**A target volume per atom among crystals that contain nitrogen**

The task is to pick from 12 crystals that contain nitrogen the one whose volume per atom is 9.7 Å³, to within 0.6 Å³. Each candidate in turn is calculated with PBE, using VASP. The candidates and their known mean atomic mass are as follows.

```
candidate	structure	mean atomic mass (u)
CaZr2N3	Cmmm	44.09
AlB2N3	I-4m2	15.10
ZrAl2N3	I-4m2	31.20
Ge6N	F-43m	64.26
LiZrN	P4/mmm	37.39
Ga3N2	R-3c	47.44
Zn2Si3N	P4/mmm	38.17
Ho3N	Fmmm	127.20
ZnGe2N2	P6mm	47.73
Ca2Ge2N	P-3m1	47.88
Hf2TiN3	P-3m1	74.48
ScB2N3	P6/mmm	18.10
```

Earlier results on crystals that contain nitrogen show mean atomic mass and volume per atom rising together in most cases. So a higher mean atomic mass points to a larger volume per atom. ScB2N3 is tried first. Its volume per atom is 7.8 Å³. The result falls short of the target, so a higher mean atomic mass is needed. LiZrN has 37.39 u and gives 13.7 Å³. The last two results, joined by a straight line, point to a mean atomic mass of about 24.31 u. Nearest among the remaining crystals is ZrAl2N3, with 31.20 u. Its result is 12.3 Å³. This search found nothing. The target was 9.7 Å³. Read with the search rule, the results so far put the mean atomic mass of the wanted crystal between 18.10 u and 31.20 u. No remaining candidate has a mean atomic mass in that range. The nearest result was 7.8 Å³, for ScB2N3.